A crystal is sought among 9 crystals that contain molybdenum whose maximum zone-centre phonon frequency without LO shift lies within 20.00 cm⁻¹ of 653.73 cm⁻¹. The candidates are calculated in turn with PET-MAD-S 1.6, run in UPET.

Earlier calculations have already determined the bulk modulus of each candidate. These values are listed here.

| candidate | bulk modulus (GPa) |
|---|---|
| Ti2TaMo3 (P4/mmm) | 163.8 |
| TaWMo2As4 (Pmm2) | 178.8 |
| Nb2Mo3N5 (P-6m2) | 254.9 |
| Ta2MoSi6 (C222) | 179.8 |
| WMoSi4 (Cmmm) | 197.3 |
| WMo6 (Fmmm) | 182.3 |
| TiAlMo2C2 (P6_3/mmc) | 184.6 |
| HfTa2MoC4 (R3m) | 255.9 |
| NbMo3 (Cmmm) | 164.7 |

Earlier results for crystals that contain molybdenum show that those with a higher bulk modulus mostly have a higher maximum zone-centre phonon frequency without LO shift. This guides the choice of candidates. For Nb2Mo3N5, chosen first, the result is 715.83 cm⁻¹. The result is above the target. The next candidate should have a lower bulk modulus, and TiAlMo2C2 (bulk modulus 184.6 GPa) gives 646.76 cm⁻¹. This crystal is the one sought, and the search ends.